The question for Al3AsPN (P3m1) is which biaxial strain in the (0001) plane gives a density of 3.263 g/cm³ within 0.008 g/cm³. Runs with LDA in CP2K 2026.2 settle it. Only the settings -2.4, -1.6, -0.8 and 0 % can be computed, and the search is restricted to them.

We start at 0 % and obtain 3.244 g/cm³. The current result is too low, and stretching a crystal usually lowers its density. The search accordingly continues with -0.8 % and obtains 3.283 g/cm³. No setting meets the tolerance. The target of 3.263 g/cm³ lies between the results for -0.8 % and 0 %, which are neighbouring settings, but neither is close enough. The nearer one is 0 %, with 3.244 g/cm³. A straight line between the two results reaches the target at about -0.39 %.